From a set of 13 crystals that contain selenium, a crystal with a longitudinal speed of sound of 4.561 km/s is sought, with a tolerance of 0.060 km/s. The longitudinal speed of sound is computed for one candidate at a time using PET-MAD-S 1.6 in UPET. Earlier calculations provide the mean nearest-neighbour distance for every candidate, as summarised in the following table.

```json
[
  {"candidate": "Zn4TeSe3", "structure": "Cm", "mean nearest-neighbour distance (Å)": 2.480},
  {"candidate": "Zn5Se4S", "structure": "I-4m2", "mean nearest-neighbour distance (Å)": 2.422},
  {"candidate": "PtGe4Te3Se2", "structure": "Cm", "mean nearest-neighbour distance (Å)": 2.704},
  {"candidate": "MgHgTeSe", "structure": "P3m1", "mean nearest-neighbour distance (Å)": 2.668},
  {"candidate": "Zn7Te5SeS", "structure": "Cm", "mean nearest-neighbour distance (Å)": 2.521},
  {"candidate": "CdPb3Te2Se2", "structure": "R3m", "mean nearest-neighbour distance (Å)": 3.064},
  {"candidate": "Mg3SeS2", "structure": "I-4m2", "mean nearest-neighbour distance (Å)": 2.479},
  {"candidate": "CdHgSeS", "structure": "Pmm2", "mean nearest-neighbour distance (Å)": 2.589},
  {"candidate": "Ga4CdSb4Se", "structure": "R3m", "mean nearest-neighbour distance (Å)": 2.619},
  {"candidate": "BaW2Se6", "structure": "C2/m", "mean nearest-neighbour distance (Å)": 2.544},
  {"candidate": "ZnSe", "structure": "zinc blende", "mean nearest-neighbour distance (Å)": 2.453},
  {"candidate": "MgZnSe2", "structure": "P3m1", "mean nearest-neighbour distance (Å)": 2.487},
  {"candidate": "ZnCd3Te3Se", "structure": "R3m", "mean nearest-neighbour distance (Å)": 2.691}
]
```

Previous calculations on crystals that contain selenium show a tendency for the longitudinal speed of sound to be lower when the mean nearest-neighbour distance is larger. This tendency informs the choice of the next candidate.

The search begins with BaW2Se6. Its longitudinal speed of sound is calculated to be 3.449 km/s. Since the result falls short of the target, the next candidate should have a smaller mean nearest-neighbour distance. Zn5Se4S, at 2.422 Å, is selected and yields 4.536 km/s. This is the crystal that was sought, and the search concludes here.